Adjusting the density of Zn2SeS (P3m1) by pressure

At which pressure does Zn2SeS (P3m1) have a density of 4.67 g/cm³, within 0.01 g/cm³? Calculations with PBE in the unnamed plane-wave code provide the answer. Runs exist for 0, 1, 2 and 3 GPa and for no other settings, so the question has to be answered on this grid.

Our first run is at 3 GPa. It gives 4.80 g/cm³. Our current result is too high. We know from physics that pressure raises the density. This points to 2 GPa as the next setting, and the calculation gives 4.74 g/cm³.

From a straight line through the two latest points, the target should lie near 0.8 GPa. The closest setting available, 1 GPa, yields 4.67 g/cm³. The result therefore meets the target of 4.67 g/cm³ within the tolerance, and we end the search.